At which biaxial strain in the (0001) plane does the density of LaLuRu6Si4 (P6/mmm) reach 9.016 g/cm³, give or take 0.020 g/cm³? Calculations with r2SCAN in VASP can answer that. Runs are possible at -3, -2, -1 and 0 %, and at no other settings.

To begin with, a run at 0 % gives 8.819 g/cm³. With the current value too low, we can use a simple physical fact. Stretching a crystal usually lowers its density. Following this, the search moves to -1 % and obtains 8.921 g/cm³. The linear estimate from the last two runs is about -1.9 %. The nearest setting to that is -2 %, and the run there gives 9.030 g/cm³. That is within the tolerance, so the search ends here after three runs.